For Ni4Si3Ge (R3) I look for the biaxial strain in the (0001) plane that brings the density to 7.082 g/cm³, give or take 0.007 g/cm³, using r2SCAN in VASP. The settings available to me are -1, -0.5, 0, +0.5 and +1 %, and no others.

At 0 % the first run gives 7.047 g/cm³. Stretching a crystal usually lowers its density. With the current value too low, that points me to -0.5 %, and the run there gives 7.079 g/cm³. This is close enough to 7.082 g/cm³, and the search ends.